Biaxial strain in the (010) plane and the density of Si3Ge (Pmn2_1)

I wanted to know at which biaxial strain in the (010) plane the density of Si3Ge (Pmn2_1) reaches 3.01 g/cm³, within 0.01 g/cm³. I answered this with calculations using SevenNet-l3i5 in SevenNet 0.13.0. Calculations are possible at -1.5, 0, +1.5 and +3 % only, and at no other setting.

A first calculation at −1.5 % gives 3.13 g/cm³. The current value is too high. From physics, stretching a crystal usually lowers its density. The next setting is therefore 0 %, and there the value is 3.07 g/cm³. A straight line through the two latest runs points to about +1.5 %. The nearest available setting is +1.5 %, where I obtained 3.01 g/cm³. I accepted this value, since it lies within the tolerance, and made no further runs.

For reference, I give every run in the table below, in the order of calculation.

```
strain (%),density (g/cm³)
-1.5,3.13
0,3.07
1.5,3.01
```